To find which of 10 point defects in crystals that contain oxygen reaches a change in volume per atom of 1.9 % within 0.3 %, the change in volume per atom is calculated for one candidate after another with r2SCAN+rVV10 in the unnamed plane-wave code.

Candidates and their distance to the site's neighbours, from prior calculations:

<table>
<tr><th>candidate</th><th>crystal structure</th><th>defect</th><th>mean distance to neighbours (Å)</th></tr>
<tr><td>MnNiHO3</td><td>Cmc2_1</td><td>Al-doped, cell of 24 atoms</td><td>1.8666</td></tr>
<tr><td>Mg2SiO4</td><td>spinel</td><td>Sb-doped, cell of 56 atoms</td><td>2.3028</td></tr>
<tr><td>LaAlO3</td><td>R-3c</td><td>25% P</td><td>2.1162</td></tr>
<tr><td>Pt2Bi2O7</td><td>Fd-3m</td><td>Cd-doped, cell of 44 atoms</td><td>2.4338</td></tr>
<tr><td>BaLa2PdO5</td><td>P4/mbm</td><td>In-doped, cell of 36 atoms</td><td>2.0431</td></tr>
<tr><td>SnPb3O4</td><td>I4mm</td><td>Cu-doped, cell of 32 atoms</td><td>1.9368</td></tr>
<tr><td>Ta2O5</td><td>Cmmm</td><td>Cr-doped, cell of 28 atoms</td><td>1.8778</td></tr>
<tr><td>Ba2ZrO4</td><td>I4/mmm</td><td>P-doped, cell of 35 atoms</td><td>2.4904</td></tr>
<tr><td>InO</td><td>I4/mmm</td><td>5.56% Pb</td><td>2.2767</td></tr>
<tr><td>AlAgO2</td><td>P6_3/mmc</td><td>Cu-doped, cell of 32 atoms</td><td>1.9442</td></tr>
</table>

The choice follows a trend seen in earlier results for point defects in crystals that contain oxygen: where the distance to the site's neighbours is larger, the change in volume per atom is mostly larger.

1. Run 1 is Cr-doped Ta2O5. Its change in volume per atom is -1.9 %.
2. The result falls short of the target. Next is a crystal with a larger distance to the site's neighbours, LaAlO3 with 25% P (2.1162 Å), which gives 9.4 %.
3. From the last two points, a linear estimate points to a distance to the site's neighbours of roughly 1.9580 Å. Cu-doped AlAgO2, with 1.9442 Å, is the nearest candidate left. Its result is -1.3 %.
4. Linear estimate: distance to the site's neighbours about 1.9956 Å. Nearest remaining candidate: In-doped BaLa2PdO5, at 2.0431 Å. Result: 2.1 %.

This is the crystal that was looked for, after four runs.